The task is to find the biaxial strain in the (111) plane at which the minimum direct gap of AlSb (zinc blende) reaches 0.653 eV, within 0.040 eV. We answer it with LDA calculations in FLEUR. Before these calculations, the structures were relaxed with PBEsol, which is not the method used for the values themselves. Here the available settings are 0, +1.5, +3 and +4.5 %, and results exist for no others.

The search opens with a run at 0 %, which gives 1.307 eV. We started at one end of the available settings, and the value there is too high. Only the settings on the opposite side can help, so the next run uses +1.5 % and yields 1.015 eV.

Drawing a straight line through the last two results, we expect the target near +3.4 %. We therefore run at +3 %, the closest available setting, and obtain 0.743 eV. The last step went the right way but not far enough, so the next run is at +4.5 %, further on. It gives 0.525 eV. The target of 0.653 eV lies between the results for +3 % and +4.5 %, which are neighbouring settings, yet neither result is within the tolerance. The closer of the two is +3 %, with 0.743 eV, and a straight line between the two results reaches the target at about +3.6 %.